Among 11 crystals that contain manganese, I looked for a density of 8.7 g/cm³ to within 0.2 g/cm³, calculating one candidate at a time with PET-OMat-S in UPET 0.3.1.

The table gives the mean atomic mass of each candidate, which I knew beforehand:

```
candidate       structure  mean atomic mass (u)
MnAl5Co2AuPt           Pm                    70
MnPbO3           P6_3/mmc                    62
MnTe          zinc blende                    91
MnNiPdPt             Pmmm                   104
HfMnP              P4/nmm                    88
Mn6Co2CN           P4/mmm                    47
MnNi6Pt5           P4/mmm                   115
Zr12MnNiTe4         P-62m                    95
MnAl5Co2NiPt           Pm                    56
MnFeNiPt             Pmm2                    91
MnZn            CsCl type                    60
```

Earlier results for crystals that contain manganese show that those with a higher mean atomic mass mostly have a higher density, and I used this to guide my choice.

First up is MnAl5Co2NiPt, with a density of 7.5 g/cm³. The value is too low, so the next candidate has a higher mean atomic mass: MnAl5Co2AuPt, at 70 u, giving 8.6 g/cm³. That value is what I was looking for, so the search ends with this crystal.